This work finds, by PBEsol calculations with SIESTA 5.4.2, the biaxial strain in the (100) plane for which the volume per atom of HfTi2NiSi4 (Pm) equals 14.942 Å³ to within 0.020 Å³. We considered exclusively the values -0.75, 0, +0.75 and +1.5 %.

The first run, at 0 %, gives 14.809 Å³. At this stage the result is too low. It is known that stretching a crystal usually gives it more volume. The search therefore moves to +1.5 %, which yields 15.086 Å³.

From a straight line through the two latest results, the target lies near +0.72 %. We use +0.75 %, the closest setting, and obtain 14.947 Å³. This value is within the tolerance, and the search stops here after three runs.